Search among crystals that contain caesium for a set minimum direct gap

Among 10 crystals that contain caesium, one with a minimum direct gap of 4.97 eV (tolerance 0.09 eV) is sought. The minimum direct gap is calculated candidate by candidate using HSE06@PBE in GPAW. Structural relaxation was carried out separately, with PBEsol, before these values were calculated. Known values of mean atomic mass for the candidates are as follows.

| candidate | mean atomic mass (u) |
|---|---|
| CsLaMoO5 (P4/nmm) | 55.97 |
| CsLu2AsC (P4mm) | 113.96 |
| Cs2CdS2O6 (R-3m) | 48.94 |
| Cs3RbI3Cl (R-3m) | 112.54 |
| Cs3CdCl5 (I4/mcm) | 76.49 |
| Cs3RbIBrCl2 (P4/mmm) | 95.24 |
| CsNaTa2O6 (Amm2) | 61.38 |
| CsLaS2 (R-3m) | 83.98 |
| Cs4HfSnCl12 (R-3m) | 69.68 |
| Cs2ZrI6 (Fm-3m) | 124.27 |

Candidates are picked using a trend seen in earlier results for crystals that contain caesium, where a higher mean atomic mass mostly goes with a smaller minimum direct gap.

1. The first calculation, for Cs2CdS2O6, gives a minimum direct gap of 5.19 eV.
2. The result exceeds the target, so a crystal with a higher mean atomic mass is needed. CsNaTa2O6, with 61.38 u, gives 4.35 eV.
3. A straight line through the last two results puts the target at a mean atomic mass of about 52.20 u. Of the candidates left, CsLaMoO5 comes nearest (55.97 u), and it gives 5.00 eV.

This crystal is therefore the one that was looked for, and no further candidates need checking.